The task is to pick out, among 16 crystals that contain phosphorus, one with a mean nearest-neighbour distance of 2.402 Å, within 0.030 Å. Each candidate is calculated in turn with r2SCAN in VASP. What is known beforehand is the mean atomic mass of each crystal, listed in the table below.

| candidate | structure | mean atomic mass (u) |
|---|---|---|
| ZnGeP2 | P-4m2 | 50 |
| Ga4Cu2AsPSe4 | C222 | 69 |
| Al2PN | P4/mmm | 25 |
| In2AsP | R-3m | 84 |
| B5SbAs2P2 | Imm2 | 39 |
| AlIn3PN3 | P3m1 | 56 |
| In2AsP | F-43m | 84 |
| Ga2InP3 | I-4m2 | 58 |
| Ga4SbPN2 | I-42m | 57 |
| AlGa2Sb2P | P3m1 | 73 |
| LiMgCo12P8 | P-6m2 | 45 |
| BiP | zinc blende | 120 |
| AlGaBP3 | P3m1 | 33 |
| GaPO4 | I-4 | 27 |
| Al5InP2N4 | P3m1 | 31 |
| Al6GaBP8 | P1 | 31 |

For crystals that contain phosphorus, previous calculations show that those with a higher mean atomic mass usually also have a larger mean nearest-neighbour distance, and the search makes use of this trend.

1. The calculation begins with Al5InP2N4 and returns 1.993 Å.
2. Since the value is below the target, the search moves to a crystal with a higher mean atomic mass, namely Ga4Cu2AsPSe4 (69 u), which gives 2.388 Å.

That falls inside the tolerance, so this is the crystal the search set out to find.